The aim is to identify, among 10 crystals of space group P4/nmm, a crystal with a maximum zone-centre phonon frequency without LO shift within 9 cm⁻¹ of 158 cm⁻¹. The maximum zone-centre phonon frequency without LO shift is obtained with PET-OMat-S in UPET for a single candidate at a time. The bulk modulus of each candidate, known from earlier calculations, is listed in the table below.

```
candidate	bulk modulus (GPa)
NaAgSe	35
MgCr4Ga	90
SrTiBePb2	50
NaHgSb	23
NaAuSe	37
InBi	39
LaVBN	134
CaClF	49
HfTiSi	133
Cr4GaIn	117
```

Earlier results for crystals of space group P4/nmm show that those with a higher bulk modulus mostly have a higher maximum zone-centre phonon frequency without LO shift. This guides the choice of candidates. NaHgSb is calculated first and gives 145 cm⁻¹. Since the value is too low, NaAgSe is calculated next, its bulk modulus (35 GPa) being higher. The result is 157 cm⁻¹. This crystal therefore meets the requirement, and the search ends.